Matching a wanted maximum gap near the Fermi level among antimony-doped crystals

We have 13 antimony-doped crystals and want one with a maximum gap near the Fermi level of 1.280 eV, allowing 0.100 eV. Calculations with PBE in VASP are made for one candidate at a time. For each candidate, the table lists the distance to the site's neighbours from earlier calculations.

| candidate | crystal structure | defect | mean distance to neighbours (Å) |
|---|---|---|---|
| Si5Ge2Sn | R3m | Sb-doped, cell of 32 atoms | 2.60 |
| ZnCO3 | R-3c | Sb-doped, cell of 30 atoms | 2.47 |
| SiGeN2O | P2_1 | Sb-doped, cell of 30 atoms | 2.07 |
| MgPbSeS | R3m | Sb-doped, cell of 28 atoms | 2.92 |
| MgZnF4 | P-42_1m | Sb-doped, cell of 24 atoms | 2.34 |
| SiO2 | P3_221 | Sb-doped, cell of 27 atoms | 1.99 |
| Mg5ZnO6 | P2/m | Sb-doped, cell of 48 atoms | 2.30 |
| SiGe5N8 | Pm | Sb-doped, cell of 28 atoms | 2.05 |
| MgF2 | rutile | Sb-doped, +1.5% biaxial strain in the (001) plane, cell of 24 atoms | 2.34 |
| Si5Ge | C2/m | Sb-doped, cell of 24 atoms | 2.60 |
| Rb2TiCl6 | Fm-3m | Sb-doped, cell of 36 atoms | 2.54 |
| ZnGeO3 | R-3 | Sb-doped, cell of 40 atoms | 2.06 |
| HfGeSn2O8 | Cmm2 | Sb-doped, cell of 24 atoms | 2.11 |

To choose the next candidate, we use a trend seen in earlier results for antimony-doped crystals: where the distance to the site's neighbours is larger, the maximum gap near the Fermi level is mostly smaller. First we calculate Sb-doped MgPbSeS and find 0.564 eV. The value lies below the target. Moving to a smaller distance to the site's neighbours, we calculate Sb-doped Si5Ge2Sn, whose distance to the site's neighbours is 2.60 Å, and get 0.201 eV. Contrary to the rule of thumb, Sb-doped Si5Ge2Sn took us further from the target. The distance to the site's neighbours is evidently not the only factor, so we carry on. We fall short of the target, so the next candidate is Sb-doped MgZnF4, with a smaller distance to the site's neighbours of 2.34 Å. Its result is 3.290 eV. A straight line through the last two results puts the target at a distance to the site's neighbours of about 2.51 Å. Among the crystals left, Sb-doped Rb2TiCl6 comes nearest, with 2.54 Å, and it gives 1.228 eV. The search is finished, since this crystal comes close enough to 1.280 eV. It took four runs.